A mean nearest-neighbour distance of 2.69 Å, within 0.02 Å, is sought among 11 crystals that contain platinum. The mean nearest-neighbour distance of each candidate is obtained separately from a PET-MAD-S 1.6 calculation in UPET. The candidates are listed below together with their known mean atomic mass.

```
candidate           mean atomic mass (u)
LuZrAu3Pt (Cm)                       175
Sr2LiPt (R3m)                         94
Sr2PtGe3 (P6/mmm)                     98
K2PtH6 (Fm-3m)                        31
NiPtSiGe (P2_1/m)                     89
Ga2Pt (I4/mcm)                       112
PtRu2W (Amm2)                        145
CdPdPtSb (P3m1)                      134
VPt2 (Immm)                          147
AlPtMo6 (Pm-3)                       100
Pt3Sn (Cu3Au type)                   176
```

For crystals that contain platinum, earlier calculations indicate that where the mean atomic mass is higher, the mean nearest-neighbour distance is mostly larger as well. This trend steers the search.

First to be calculated is Ga2Pt, which comes out at 2.58 Å.

That is too low, so a crystal with a higher mean atomic mass is chosen next: PtRu2W, whose mean atomic mass is 145 u. It gives 2.66 Å.

By a linear estimate from the last two results, the target corresponds to a mean atomic mass near 157 u. The closest remaining candidate is VPt2 (147 u), which yields 2.68 Å.

The result lies within the allowed deviation from the target, and this crystal ends the search.